Among 11 crystals of space group R-3 that contain oxygen, we look for a minimum direct gap of 4.55 eV, allowing 0.10 eV. Candidates are calculated one after another with HSE06@PBE in GPAW 26.7.0. The geometries used here come from earlier relaxations with r2SCAN. The table below gives the known mean atomic mass of every candidate.

\begin{tabular}{lr}
\hline
candidate & mean atomic mass (u) \\
\hline
LiSbO3 & 35.34 \\
AgNbO3 & 49.75 \\
LiBiO3 & 52.78 \\
RbSn2Sb3O12 & 48.90 \\
AlInO3 & 37.96 \\
Li2MgC2O6 & 14.38 \\
ZnGeO3 & 37.20 \\
CaZnC2O6 & 22.55 \\
LiAsO3 & 25.97 \\
NaSbO3 & 38.55 \\
SiGe3O8 & 31.16 \\
\hline
\end{tabular}

In earlier results for crystals of space group R-3 that contain oxygen, candidates with a higher mean atomic mass were mostly those with a smaller minimum direct gap. This informs which one we try next.

We start with LiAsO3, which gives 6.01 eV. The value is above the target. The next candidate should have a higher mean atomic mass. AlInO3 has 37.96 u, and it gives 4.48 eV. This is the crystal we were after, which completes the search.